My aim in this section is to find the pressure at which SrO (rock salt) attains a mean nearest-neighbour distance of 2.5363 Å, to within 0.0060 Å. The calculations were done with PET-OMat-S, using UPET. Calculations are available only at the following settings: 0, 4, 8, 12 and 16 GPa.

The first run, at 4 GPa, gives 2.5646 Å. The value so far is too high. Since pressure usually brings the atoms closer together, I move to 8 GPa, which gives 2.5334 Å. This lies within the tolerance of the target, so I end the search here, after two runs.